Among 12 crystals of space group P4mm, we seek one whose volume per atom is 41.1 Å³ within 1.0 Å³, calculating candidates one by one with PBE in the unnamed plane-wave code. For each candidate, the mean atomic mass is available beforehand, as shown below.

\begin{tabular}{lr}
\hline
candidate & mean atomic mass (u) \\
\hline
TiPdBr3 & 78.8 \\
La3RuN4 & 71.7 \\
ScHf2O2 & 86.8 \\
GaN & 41.9 \\
In3AuPt & 147.3 \\
KF & 29.0 \\
Si5Ge2 & 40.8 \\
ScBiTe3S & 111.5 \\
Al3RuN & 39.2 \\
GaBiSe4 & 99.1 \\
Na3ScTlP3 & 51.4 \\
AgPdCl3 & 64.1 \\
\hline
\end{tabular}

Earlier results for crystals of space group P4mm show that those with a higher mean atomic mass mostly have a larger volume per atom, and this guides the choice of candidate.

For TiPdBr3, the first crystal calculated, the volume per atom is 29.8 Å³. To raise the result, a candidate with a higher mean atomic mass is needed, and ScBiTe3S (111.5 u) is calculated next, giving 47.4 Å³. Of the candidates not yet calculated, GaBiSe4, with a mean atomic mass of 99.1 u, lies nearest to the linear estimate of 99.8 u. It gives 41.7 Å³. This is the crystal that was looked for, and no further candidates need be examined.